### HgSiBi2 (P3m1): adjusting the pressure to match a given volume per atom

In this exercise we ask at which pressure the volume per atom of HgSiBi2 (P3m1) reaches 33.89 Å³, within 0.20 Å³. We answer it with PBEsol calculations in GPAW. Only the settings 0, 1.5, 3, 4.5 and 6 GPa are open to us, so we work with these.

As a starting point we take 1.5 GPa, which gives 32.66 Å³. The current value is too low, and pressure lowers the volume per atom. Both together point to 0 GPa as the next setting. Running it gives 33.81 Å³. This meets the target of 33.89 Å³ within the tolerance, which took two runs in all.